The formation energy of crystals of space group P2_1: locating a match

The task: find, among 11 crystals of space group P2_1, a crystal whose formation energy equals −2.66 eV/atom to within 0.10 eV/atom. SevenNet-l3i5 calculations in SevenNet handle one candidate at a time.

The table below lists the mean nearest-neighbour distance for each candidate, taken from earlier calculations.

```
candidate   mean nearest-neighbour distance (Å)
YAlInN3                                    2.02
FeCoGe2                                    2.35
Ru2BSb                                     2.28
Ni4Si3Ge                                   2.37
ZrTiO4                                     2.00
Mn2SiGe                                    2.34
Si3Ge3Sn2                                  2.47
Ni2SbPS2                                   2.27
NiPdPt2Ge4                                 2.47
GaCo2As                                    2.35
AlPO4                                      1.57
```

Among crystals of space group P2_1, a larger mean nearest-neighbour distance mostly goes with a higher formation energy, according to earlier results. This guides our choice of candidates.

A first calculation for GaCo2As yields −0.26 eV/atom.

Since the value is too high, we choose AlPO4, with a smaller mean nearest-neighbour distance of 1.57 Å, and obtain −2.66 eV/atom.

This meets the target −2.66 eV/atom, so this crystal is the one we look for. The search ends after two runs.